At which biaxial strain in the (001) plane does the strain normal to the plane of ScNbO4 (P2/c) come to -0.957 %, within 0.200 %? The question was answered with rSCAN calculations carried out in VASP. Runs are available at -2, -1, +1 and +2 % and at no other settings, which means the setting in question can only be one of these.

A first calculation at -2 % yields 1.723 %. It is known that a crystal that is stretched in a plane usually gets thinner across it. With the current value too high, this pointed the search toward -1 %, and the run there gave 0.856 %. Drawing a straight line through the two most recent points puts the target at roughly +1.1 %, and the run at +1 %, the nearest available setting, yields -0.847 %. The run at +1 %, with -0.847 %, meets the target of -0.957 %, and the search ends after three runs.

The table below lists every run described above, in the order in which it was carried out.

```
strain (%)	normal strain (%)
-2	1.723
-1	0.856
1	-0.847
```